In this example we ask which of 12 crystals of space group Pm has a mean nearest-neighbour distance of 2.4397 Å, within 0.0200 Å. The mean nearest-neighbour distance is calculated for one candidate at a time, using r2SCAN in VASP. For every candidate the mean atomic mass is already known, as listed in the following table.

```json
[
  {"candidate": "Mn2Cu4SiGeS8", "mean atomic mass (u)": 45},
  {"candidate": "Ti3VSi2Ge2", "mean atomic mass (u)": 49},
  {"candidate": "K2GeSnCl6", "mean atomic mass (u)": 48},
  {"candidate": "HfV2NiSi4", "mean atomic mass (u)": 56},
  {"candidate": "Ag3Ir3W4Mo2", "mean atomic mass (u)": 152},
  {"candidate": "Ni2PdPtSi2Ge2", "mean atomic mass (u)": 78},
  {"candidate": "Si3Sn3P8", "mean atomic mass (u)": 49},
  {"candidate": "LaTi3Si4", "mean atomic mass (u)": 49},
  {"candidate": "Zr3Si4SnS2O14", "mean atomic mass (u)": 33},
  {"candidate": "SiSnPbC", "mean atomic mass (u)": 92},
  {"candidate": "Al2NiCu4Ag", "mean atomic mass (u)": 59},
  {"candidate": "ZrTiMoN3", "mean atomic mass (u)": 46}
]
```

It helps to know a trend seen in earlier results for crystals of space group Pm: a higher mean atomic mass usually comes with a larger mean nearest-neighbour distance. We rely on this trend when picking candidates.

Our starting candidate is Mn2Cu4SiGeS8, whose mean nearest-neighbour distance is found to be 2.2414 Å. Because this is too low, the next run is for Ni2PdPtSi2Ge2, a crystal with a higher mean atomic mass (78 u). It yields 2.3559 Å. If we draw a straight line through the last two results, we expect the target near a mean atomic mass of 102 u. The closest remaining crystal is SiSnPbC (92 u), which yields 2.3686 Å. Since the value is too low, the next candidate should have a higher mean atomic mass. We take Ag3Ir3W4Mo2 (152 u) and find 2.7204 Å. After four runs, the search can be brought to a close. The results so far, read together with the guiding rule, place the mean atomic mass of the wanted crystal between 92 u and 152 u. None of the candidates not yet tried lies in this interval. The nearest value obtained was that of SiSnPbC, at 2.3686 Å.